For BaTiO3 (cubic perovskite), the density depends on the strain along [111] under uniaxial stress. We look for the setting that gives 5.99 g/cm³, within 0.01 g/cm³, using rigid-ion Morse in LAMMPS 22 Jul 2025. Only a fixed set of settings can be run: -3, -1.5, 0, +1.5 and +3 %.

The first run, at -1.5 %, gives 6.10 g/cm³. Here the result is too high. Since stretching a crystal usually lowers its density, we can tell where to look rather than guess. The next run uses 0 %, and it yields 6.04 g/cm³. Drawing a straight line through the last two results, we expect the target near +1.3 %. We run at +1.5 %, the closest setting available, and obtain 5.98 g/cm³. We are now within the tolerance, and the search is complete.